Calculations in VASP with TPSS are used here. They should find the share of Ti replaced by Hf at which Y4Ti3SnO14 (R-3m) reaches a volume per atom of 12.2 Å³, within 0.1 Å³. Each run must use one of the listed settings. These are 0, 33.3, 66.7 and 100 %.

At 100 %, the first run gives 13.0 Å³.

Because the first run sat at the end of the range and came out too high, only one side can be searched. 33.3 % is tried next. It yields 12.4 Å³.

A straight line through the last two runs reaches the target near 11 %. The closest available setting is 0 %. It gives 12.1 Å³.

This is within the tolerance. The search ends.